At which number of layers does the minimum direct gap of SnSeS (P3m1) reach 1.152 eV, within 0.010 eV? We answer this with calculations using LDA in VASP. Only the settings 1, 2, 3 and 5 layers can be used for the runs, so we have to pick from this list.

The first run, at 1 layer, gives 1.340 eV. Here is what we know so far: the first run used the end of the range, and its value is too high. The remaining settings all lie on one side of it. Trying 3 layers next, we get 1.117 eV. The target is somewhere between the results at 1 layer and 3 layers. A run at 2 layers, between them, gives 1.150 eV. We have hit the target of 1.152 eV closely enough, so no more runs are needed. In total the search took three runs.